**Searching among crystals that contain ruthenium for a wanted volume per atom**

Which of 17 crystals that contain ruthenium has a volume per atom of 13.2 Å³, within 0.3 Å³? To find out, I calculated the volume per atom for one candidate at a time. I used AM05 in Quantum ESPRESSO. For all candidates, the mean atomic mass is already available. The following table lists it.

| candidate | mean atomic mass (u) |
|---|---|
| RuSb2 (Pnnm) | 114.86 |
| NbRuMo2 (P4/mmm) | 96.47 |
| Zr2RuSi (P6_3/mmc) | 77.90 |
| CoRuSi2 (P4/mmm) | 54.04 |
| RuSi (P2_13) | 64.58 |
| Zr2RuC (P6_3/mmc) | 73.88 |
| RuP2 (Pnnm) | 54.34 |
| NiRuSi2 (P4/mmm) | 53.98 |
| NbRu (CsCl type) | 96.99 |
| AlRu (CsCl type) | 64.03 |
| RuSi (rock salt) | 64.58 |
| Al3CoRu2 (P-3m1) | 57.00 |
| AlRu3 (Pm-3n) | 82.55 |
| TaNbRu2 (P4/mmm) | 119.00 |
| RuSi (zinc blende) | 64.58 |
| Al3Co2Ru (P-3m1) | 49.98 |
| TiNbRu2 (P4/mmm) | 85.73 |

We use a trend to guide the search. For crystals that contain ruthenium, earlier results link a higher mean atomic mass to a larger volume per atom in most cases. I started with CoRuSi2. The calculation gives 11.3 Å³. The last result is below the target. So I looked for a higher mean atomic mass. Zr2RuC has a mean atomic mass of 73.88 u and gives 15.2 Å³. I drew a straight line through the last two results. It meets the target at a mean atomic mass of roughly 63.71 u. AlRu is nearest to this, with 64.03 u, and gives 13.2 Å³. The result lies within the tolerance. This crystal is the answer, found after three runs.